## A crystal with a given ionisation energy among films that contain platinum

Among 8 films that contain platinum, one with an ionisation energy of 6.789 eV (tolerance 0.200 eV) is sought. Each candidate is calculated in turn with r2SCAN in GPAW 26.7.0. Band gap for each candidate, from earlier calculations:

<table>
<tr><th>candidate</th><th>crystal structure</th><th>film</th><th>band gap (eV)</th></tr>
<tr><td>Cs2PtF6(110)</td><td>Fm-3m</td><td>12.7 Å</td><td>2.98</td></tr>
<tr><td>K2PtBr6(111)</td><td>Fm-3m</td><td>17.3 Å</td><td>1.46</td></tr>
<tr><td>PtSnSe(001)</td><td>P2_13</td><td>6.4 Å</td><td>0.85</td></tr>
<tr><td>Cs2PtC2(11-20)</td><td>P-3m1</td><td>8.6 Å</td><td>0.85</td></tr>
<tr><td>Na2PtC2(11-20)</td><td>P-3m1</td><td>9.1 Å</td><td>0.30</td></tr>
<tr><td>Cs2PtI6(111)</td><td>Fm-3m</td><td>19.5 Å</td><td>0.87</td></tr>
<tr><td>Rb2PtC2(11-20)</td><td>P-3m1</td><td>8.2 Å</td><td>0.65</td></tr>
<tr><td>PdPtAs4(001)</td><td>P2_1/c</td><td>6.0 Å</td><td>0.28</td></tr>
</table>

For films that contain platinum, earlier results link a larger band gap mostly to a higher ionisation energy. The next candidate is picked accordingly.

First: Na2PtC2(11-20), giving 3.419 eV. Below the target, so a larger band gap is needed: K2PtBr6(111), at 1.46 eV, gives 6.523 eV. The result is too low. Cs2PtF6(110), with the larger band gap of 2.98 eV, follows and gives 6.929 eV. The result meets 6.789 eV within the tolerance, and this crystal is the one looked for.